The aim is to find the strain along [0001] under uniaxial stress at which the volume per atom of CrAgS2 (R3m) reaches 18.571 Å³, within 0.010 Å³. This is determined by calculations with PBE in CP2K. Runs are restricted to the settings -2, -1, 0, +1 and +2 %.

At 0 %, the first run yields 18.510 Å³. At this stage the result was too low. It is known that stretching a crystal usually gives it more volume. Accordingly, the search moved to +2 %, where the calculated value was 18.624 Å³.

A straight line through the last two runs reaches the target at about +1.1 %. The nearest available setting, +1 %, gives 18.565 Å³. As this is within the tolerance of the target value, no further runs were made. The search required three runs.